Searching crystals of space group P-4m2 for a target maximum zone-centre phonon frequency without LO shift

Question: which of 8 crystals of space group P-4m2 reaches a maximum zone-centre phonon frequency without LO shift of 240.79 cm⁻¹, within 20.00 cm⁻¹? Candidates are taken one by one and calculated with MACE-MPA-0 in MACE 0.3.16. For each candidate, the mean nearest-neighbour distance is already available from earlier work. The table lists them.

| candidate | mean nearest-neighbour distance (Å) |
|---|---|
| Fe4Ni7Pt5 | 2.60 |
| Al2CO | 1.93 |
| Hf3SnS8 | 2.52 |
| Zr2TaGeO8 | 2.01 |
| Pt2IN | 2.23 |
| TaIr2Mo5 | 2.55 |
| Fe2Ni3Au3 | 2.65 |
| ZrNbO4 | 2.07 |

To choose among the candidates, we use what earlier results show for crystals of space group P-4m2: a larger mean nearest-neighbour distance mostly comes with a lower maximum zone-centre phonon frequency without LO shift.

First calculated: ZrNbO4, giving 565.99 cm⁻¹.

That is above the target, so the next candidate has a larger mean nearest-neighbour distance: Hf3SnS8, at 2.52 Å. It gives 319.61 cm⁻¹.

Since the value lies above the target, we take Fe2Ni3Au3, whose mean nearest-neighbour distance is larger at 2.65 Å. Its result is 214.35 cm⁻¹.

A straight line through the last two results puts the target at a mean nearest-neighbour distance of about 2.62 Å. Of the crystals left, Fe4Ni7Pt5 comes nearest, at 2.60 Å, and gives 242.66 cm⁻¹.

So this crystal meets the target 240.79 cm⁻¹, and no further candidates need to be checked.